### Target Young's modulus within crystals that contain magnesium

Task: among 14 crystals that contain magnesium, find one with a Young's modulus of 128 GPa to within 6 GPa. Candidates are calculated one after another with MACE-MPA-0 in MACE.

Below is the formation energy per candidate, as found in earlier calculations.

```
candidate,structure,formation energy (eV/atom)
MgTiBi2O6,R-3,-2.2102
MgS,rock salt,-1.4309
MgAl3GaCdO8,R3m,-2.6286
MgHg2Te3,P3m1,-0.4189
MgZnCdTeSe2,Cmc2_1,-0.8020
Mg2ZnGeO4,P2/m,-1.8925
Mg2CdHgTe3S,Pmm2,-0.6589
Mg2SiSnN4,P2_1,-0.7965
MgS,wurtzite,-1.4316
Mg7V,Fm-3m,0.1695
Mg2ScAl3O8,R-3m,-3.1647
Mg3CO,Cmme,-0.5567
MgCdGe2O6,R3,-1.9232
Mg4TeSe2S,I-42m,-1.1954
```

In earlier results for crystals that contain magnesium, those with a higher formation energy mostly showed a lower Young's modulus. So we lean on the formation energy when choosing. First candidate: MgS (rock salt), with a Young's modulus of 121 GPa. Below target. Next is MgS (wurtzite), with a lower formation energy (-1.4316 eV/atom). Result: 52 GPa. That went the wrong way for MgS (wurtzite). Formation energy clearly isn't the whole story, but the search goes on. To bring the value up, I pick MgTiBi2O6, with a lower formation energy (-2.2102 eV/atom), and get 153 GPa. The linear estimate points to a formation energy of about -2.0175 eV/atom. Closest among the rest is MgCdGe2O6, with -1.9232 eV/atom. Result: 189 GPa. Not what the rule of thumb predicted: MgCdGe2O6 is further off. Formation energy isn't everything here. On to the next. Since the value exceeds the target, the next candidate is Mg2ZnGeO4, whose formation energy is higher at -1.8925 eV/atom. Its result is 126 GPa. So this crystal is the one the search was after. Done after five runs.